## Target lattice parameter c for Ga5AsP4 (I-4): a search over share of P replaced by Sb

The aim of this search is to find the share of P replaced by Sb at which the lattice parameter c of Ga5AsP4 (I-4) reaches 5.701 Å, within 0.030 Å. Each setting is checked by a calculation with PBE in VASP. Runs are possible only at the following settings: 0, 25, 50, 75 and 100 %.

The first run, at 75 %, gives 5.975 Å. The value lies above the target. Since one run alone does not reveal the direction, a second run is made at 25 %, which gives 5.692 Å. With this, the target of 5.701 Å is met within the tolerance, and no further runs are needed.